## Setting strain along [001] under uniaxial stress to reach a chosen minimum direct gap in Ba3ZrTi2O9 (P4mm)

The aim is to find the strain along [001] under uniaxial stress at which Ba3ZrTi2O9 (P4mm) attains a minimum direct gap of 2.412 eV (tolerance 0.007 eV). Calculations with r2SCAN in VASP are used to answer this. Only the settings -1, -0.5, 0, +0.5 and +1 % are accessible to the calculations.

The first run, at -0.5 %, gives 2.377 eV. Since the value is too low and the direction is not yet known, 0 % is tried next. The result is 2.412 eV. This meets the target within the tolerance. The search concludes after two runs.